Calculations with PET-OMat-S in UPET 0.3.1 are used to find the pressure at which the lattice thermal conductivity at 300 K of BeSe (zinc blende) comes to 139 W/(m K), within 2 W/(m K). For this question, results can be obtained at 0, 3, 6 and 12 GPa only.

A first run was made at 0 GPa, giving 108 W/(m K). The first run used an extreme setting and gave too low a value. The search can therefore proceed in one direction only, and 3 GPa is selected next. The result is 122 W/(m K). A linear estimate from the last two runs places the target near 6.6 GPa. The closest available setting is 6 GPa, where 133 W/(m K) was obtained. The direction of the last step was correct, but it did not go far enough. At 12 GPa, further on, 140 W/(m K) was obtained. The target is met at 12 GPa, with 140 W/(m K). In total, four runs were made.

All runs described above are listed below in the order in which they were carried out.

| pressure (GPa) | lattice thermal conductivity at 300 K (W/(m K)) |
|---|---|
| 0 | 108 |
| 3 | 122 |
| 6 | 133 |
| 12 | 140 |